We want the pressure at which the lattice parameter a of Ti5Te4 (I4/m) reaches 10.006 Å, within 0.003 Å, and we find it with LDA calculations in SIESTA 5.4.2. We can only run calculations at 0, 0.5, 1 and 1.5 GPa, so those are the settings we have to work with.

Running first at 0 GPa, we get 10.043 Å. Right now we are too high. Here the physics helps: pressure usually shortens the lattice parameters. That points us to 0.5 GPa, which gives 10.025 Å. We take a linear estimate through the last two runs: about 1.03 GPa. The nearest available setting, 1 GPa, gives 10.007 Å. We now hit 10.006 Å within the tolerance, which finishes the search after three runs.